The strain along [001] under uniaxial stress at which Fe2GeSeS2 (Pc) reaches a given volume per atom

To find the strain along [001] under uniaxial stress at which Fe2GeSeS2 (Pc) has a volume per atom of 14.01 Å³ (within 0.01 Å³), calculations were run with PBEsol using Quantum ESPRESSO. The data set contains runs for -2.4, -1.6, -0.8 and 0 %, and for no other settings.

Starting at -1.6 %, the calculation gives 13.94 Å³.

The value so far is too low. Since stretching a crystal usually gives it more volume, the next run uses 0 %, which gives 14.10 Å³.

Drawing a straight line through the last two results puts the target near -0.90 %. The closest setting that can be used is -0.8 %, and it gives 14.01 Å³.

The result is within the tolerance, so the search stops here.